Which pressure yields a mean nearest-neighbour distance of 2.724 Å (within 0.001 Å) for Ag2Au3Pt4Sn3 (P-3m1)? We answer with PBEsol calculations in VASP 6.6.1. Only 0, 3, 6 and 9 GPa are available as settings for the runs.

A first run at 0 GPa returns 2.753 Å. The current result is too high. We use the fact that pressure usually brings the atoms closer together and choose 6 GPa as the next setting. This run gives 2.734 Å. Through the last two results, a straight line hits the target near 9.2 GPa. At 9 GPa, the nearest setting we can use, we get 2.725 Å. That is close enough to the target 2.724 Å, and the search ends. It takes three runs in total.